Choice of biaxial strain in the (001) plane to reach a specified maximum zone-centre phonon frequency without LO shift for ZnS (zinc blende)

The aim is to find the biaxial strain in the (001) plane at which the maximum zone-centre phonon frequency without LO shift of ZnS (zinc blende) reaches 479 cm⁻¹, to within 1 cm⁻¹. This is answered with Stillinger-Weber calculations in LAMMPS 22 Jul 2025. Runs may be carried out at -1.5, 0, +1.5 and +3 %, and at no other settings.

At 0 %, the starting point, the result is 473 cm⁻¹.

Since the result falls short of the target and one run alone cannot indicate the direction, a second run at -1.5 % is made. This gives 478 cm⁻¹. This falls within tolerance, so the search is complete after two runs.